Finding a target bulk modulus among crystals that contain titanium

We look among 13 crystals that contain titanium for one with a bulk modulus of 185.9 GPa, within 7.0 GPa. The bulk modulus is calculated with PET-MAD-S 1.6+D3(BJ) in UPET, one candidate after another.

The following table gives the formation energy for each candidate. All values come from earlier calculations.

| candidate | structure | formation energy (eV/atom) |
|---|---|---|
| HfTiS4 | I-4 | -1.3898 |
| Ti2Pt2SiGe | P-4m2 | -1.0009 |
| TiSnSe4 | P3m1 | -0.8392 |
| TiSiC2 | R3m | -0.2246 |
| Rb4TiPtBr12 | P-3m1 | -1.6170 |
| TiSn3Se2S6 | Cm | -0.7812 |
| TiSiC2 | P6_3mc | -0.2604 |
| HfTiBr8 | P2 | -1.6827 |
| Rb4TiPtH12 | P-3m1 | -0.2492 |
| Hf2TiSnS8 | Cm | -1.4799 |
| Rb4TiPtCl12 | P-3m1 | -1.8443 |
| Ti2Br3Cl5 | P1 | -1.7593 |
| TiSn2Se2S4 | P3m1 | -0.8340 |

To guide the choice, we rely on earlier results for crystals that contain titanium: in these, a higher formation energy is mostly found together with a higher bulk modulus.

Starting with Ti2Br3Cl5, we obtain a bulk modulus of 13.4 GPa.

Too low. Following the rule of thumb, we move to a higher formation energy and calculate TiSiC2 (P6_3mc) (-0.2604 eV/atom), which gives 186.7 GPa.

This crystal therefore meets the target of 185.9 GPa within the tolerance, and the search ends after two runs.